At which strain along the line at right angles to a shortest lattice vector under uniaxial stress does the ionisation energy of ZrHfSe4 (single layer) reach 5.798 eV, within 0.010 eV? This section answers the question with HSEsol calculations in VASP. Before these calculations, the structures had been relaxed with another method, PBEsol. The set of allowed settings is limited to -2.4, -1.2, 0, +1.2 and +2.4 %.

The first run, at 0 %, gives 6.011 eV. This is too high, and a single run does not show which way to go. So a second run is made at +1.2 %. It gives 6.050 eV. The last step went the wrong way. So the next run is on the other side, at -1.2 %, and gives 5.909 eV. From the last two runs, a linear estimate gives about -3.1 %. The run at -2.4 %, the nearest setting available, yields 5.804 eV. With this result close enough to 5.798 eV, the search ends after four runs.